**Which biaxial strain in the (0001) plane gives VB2 (P6/mmm) the density I wanted**

To find the biaxial strain in the (0001) plane that brings the density of VB2 (P6/mmm) to 5.323 g/cm³ (within 0.010 g/cm³), I ran a series of r2SCAN calculations in VASP. Runs are only possible at -3, -2, -1 and 0 %, so I'll stick to those.

My first run was at 0 %, which gives 5.167 g/cm³.

The current value is too low. I went to -2 % because stretching a crystal usually lowers its density, and that run returned 5.327 g/cm³.

That is within the tolerance, so I stopped there.

I'd expect exactly 5.323 g/cm³ at around -1.95 %, interpolating between the runs.